**Screening films with (001) faces that contain copper by work function**

There are 15 films with (001) faces that contain copper to choose from. We want one whose work function is 4.04 eV, within 0.04 eV, and we calculate one candidate at a time with PBEsol in the unnamed code. Earlier calculations give the mean nearest-neighbour distance of each candidate. The table below lists these values.

| candidate | crystal structure | film | mean nearest-neighbour distance (Å) |
|---|---|---|---|
| Hf2Cu(001) | I4/mmm | 22.0 Å | 2.787 |
| FeCo2Cu(001) | – | 8 Å, Cu at the surface | 2.358 |
| Cu(001) | fcc | 10.7 Å | 2.492 |
| LiCu2F5(001) | Cmcm | 9.7 Å | 1.880 |
| TiCu6Sn(001) | – | 10 Å, Ti at the surface | 2.521 |
| Zr2Cu(001) | I4/mmm | 11.0 Å | 2.785 |
| Ni4Cu2Pt3(001) | – | 12 Å, Cu at the surface | 2.532 |
| AlCo2Cu(001) | C2/c | 8.3 Å | 2.408 |
| Co2Cu(001) | P2/m | 18.2 Å | 2.414 |
| Co2Ni2CuPt(001) | – | 10 Å, Cu at the surface | 2.480 |
| Cu2AgSn(001) | Cmcm | 11.0 Å | 2.675 |
| CoCu(001) | P2/m | 6.1 Å | 2.408 |
| InCu2Ag2Sn(001) | – | 13 Å, In at the surface | 2.684 |
| V3Cu2(001) | I4/mmm | 6.9 Å | 2.535 |
| AlInCo4Cu2(001) | – | 8 Å, In at the surface | 2.430 |

Earlier results for films with (001) faces that contain copper show that those with a larger mean nearest-neighbour distance mostly have a smaller work function. We use this to guide the choice.

First in line is Co2Ni2CuPt(001). The calculated work function is 4.88 eV. The value is above the target. We therefore choose InCu2Ag2Sn(001), which has a larger mean nearest-neighbour distance of 2.684 Å, and obtain 4.36 eV. Too high. To bring the value down, we move to a larger mean nearest-neighbour distance. The next candidate is Zr2Cu(001) with 2.785 Å, and it gives 4.05 eV. The result lies within the tolerance, so we have found the crystal we wanted after three runs.